Finding the biaxial strain in the (001) plane that gives Au (fcc) the wanted density

To find at which biaxial strain in the (001) plane the density of Au (fcc) comes to 17.84 g/cm³, within 0.01 g/cm³, we ran calculations with SevenNet-0 in SevenNet 0.13.0. Runs are possible at 0, +1.5, +3 and +4.5 % and at no other setting.

At +3 %, the first calculation gives 17.91 g/cm³. The value so far is too high. Since stretching a crystal usually lowers its density, the next run moves to +4.5 %, which gives 17.84 g/cm³. This is within the tolerance, so the search ends here after two runs.